## Screening crystals that contain thallium for a target band gap

The question was which of these 8 crystals that contain thallium has a band gap of 0.82 eV, give or take 0.10 eV. I ran the candidates one by one with r2SCAN in the unnamed plane-wave code. These are the known mean atomic masses of the candidates:

```
candidate                   mean atomic mass (u)
Cs3Tl2Cl9 (R-3c)                           80.47
TlBi2 (P6/mmm)                            207.45
KTlS2O8 (R32)                              36.30
TlCdF3 (cubic perovskite)                  74.76
TlBiSe2 (R-3m)                            142.83
TlCdBr3 (cubic perovskite)                111.30
TlBr2 (R-3m)                              121.40
Tl2Br3 (P-3m1)                            129.69
```

The choice follows a trend seen for crystals that contain thallium: where the mean atomic mass is higher, the band gap is mostly smaller.

First up was TlCdBr3. The result was 1.52 eV. The value was too high, so the next candidate needed a higher mean atomic mass. Tl2Br3 has 129.69 u. Its result was 0.00 eV. A linear estimate from the last two results points to a mean atomic mass near 119.77 u. The closest remaining candidate is TlBr2 (121.40 u). The result was 0.00 eV. I stopped the search after three runs. We were aiming at 0.82 eV, and the crystal did not turn up. From the results and the search rule, its mean atomic mass should be between 111.30 u and 121.40 u. There is no untried candidate in that range. The nearest result was for TlCdBr3, at 1.52 eV.